Adjusting the pressure to set the volume per atom of Ga2TeS (Fmmm)

For Ga2TeS (Fmmm), we searched for the pressure yielding a volume per atom of 24.38 Å³ within 0.10 Å³, with each run calculated at the r2SCAN level in VASP. Runs can be carried out only at 0, 1.5, 3 and 4.5 GPa, with no intermediate settings.

The search starts at 0 GPa with a result of 25.54 Å³. It is known that pressure lowers the volume per atom. As the value reached so far is too high, the search moves to the side this points to, where 1.5 GPa gives 24.32 Å³. Since this is within the tolerance, the search is complete after two runs. An exact value of 24.38 Å³ would correspond, by interpolation, to about 1.43 GPa.